The goal is a density of 12.64 g/cm³ for Pt2Ir2Si3Ge (Pm), within 0.02 g/cm³. We vary the biaxial strain in the (001) plane and calculate each setting with PBE in VASP 6.6.1. Only -1, 0, +1 and +2 % are available as settings for the runs.

We start at +2 % and get 12.37 g/cm³.

The current value is too low. Physics tells us that stretching a crystal usually lowers its density. On that basis we pick +1 % next and get 12.50 g/cm³.

The linear estimate from the last two runs points to about -0.1 %, so we run the nearest setting, 0 %, and get 12.64 g/cm³.

This meets the target of 12.64 g/cm³ within the tolerance, which ends the search after three runs.